**CoRuSi2 (P4mm): pressure required for a target lattice parameter a**

For CoRuSi2 (P4mm), the pressure giving a lattice parameter a of 3.003 Å within 0.003 Å is sought by calculation (PET-MAD-S 1.6, UPET 0.3.1). The calculations can be done at 0, 3, 6, 9 and 12 GPa and at no other settings.

At 6 GPa the first run gives 3.014 Å. Value too high at this point. Because pressure usually shortens the lattice parameters, the correction points toward 12 GPa. Run at 12 GPa: 2.990 Å. Straight-line estimate: 8.7 GPa. Next run at the nearest available setting, 9 GPa. Result 3.002 Å. That meets the target 3.003 Å within tolerance. Search stopped after three runs.